Which of 11 crystals of space group C2/c that contain oxygen has a volume per atom of 12.058 Å³, to within 0.100 Å³? The volume per atom is calculated for one candidate at a time, with r2SCAN in VASP 6.6.1. Each candidate is listed below together with its mean atomic mass, which is known in advance.

\begin{tabular}{lr}
\hline
candidate & mean atomic mass (u) \\
\hline
MgZnGe2O6 & 33 \\
Cu2PbO2 & 73 \\
Y2Ge2O7 & 40 \\
BiO2 & 80 \\
Ga2Ge2O7 & 36 \\
Mn2CrO4 & 32 \\
MgSiO3 & 20 \\
Nb2O2F3 & 39 \\
BaSrZrHfO6 & 59 \\
LuAlSi2O7 & 34 \\
LaNbO4 & 49 \\
\hline
\end{tabular}

In earlier results for crystals of space group C2/c that contain oxygen, crystals with a higher mean atomic mass have usually had a larger volume per atom. The search makes use of this trend.

For Cu2PbO2, the first candidate, the calculated volume per atom is 15.069 Å³. This is too high, so the next candidate should have a lower mean atomic mass: Nb2O2F3, with 39 u. It gives 12.866 Å³. The last two results, joined by a straight line, point to a mean atomic mass near 27 u. We therefore try Mn2CrO4 (32 u), the nearest remaining candidate, and obtain 10.848 Å³. From a straight line through the two most recent results, we need a mean atomic mass of about 36 u. Ga2Ge2O7, with 36 u, is the closest of the remaining candidates and gives 12.086 Å³. That is within the tolerance, so the search ends here after four runs.